**Finding the strain along [001] under uniaxial stress at which SnPb4Te4Se (Imm2) reaches a wanted volume per atom**

For SnPb4Te4Se (Imm2), we ask which strain along [001] under uniaxial stress gives a volume per atom of 34.34 Å³, with a tolerance of 0.03 Å³, and answer it with PET-OMat-S runs in UPET. Runs can be performed at -1.2, 0, +1.2 and +2.4 %, but not at any intermediate setting.

A first run at 0 % gives 33.93 Å³.

So far the value is too low. We know that stretching a crystal usually gives it more volume, so the search continues with +1.2 % and obtains 34.13 Å³.

By a linear estimate the target lies near +2.5 %. The nearest setting we can use is +2.4 %, which gives 34.33 Å³.

This lies within the tolerance, which completes the search.